### Tuning the minimum direct gap of GeO2 (rutile) by varying the biaxial strain in the (001) plane

For GeO2 (rutile), which biaxial strain in the (001) plane gives a minimum direct gap of 2.965 eV, to within 0.030 eV? Calculations with HSE06@PBE, run in GPAW, will tell us. Structural relaxation was done beforehand, with PBE. Calculations can only be run at the following settings: -3, -1.5, 0, +1.5 and +3 %.

The first run, at +1.5 %, gives 2.846 eV. Since the value is too low and one run cannot indicate the direction, we try 0 % next. This gives 2.956 eV. As this falls within the tolerance, we stop the search, having made two runs in total.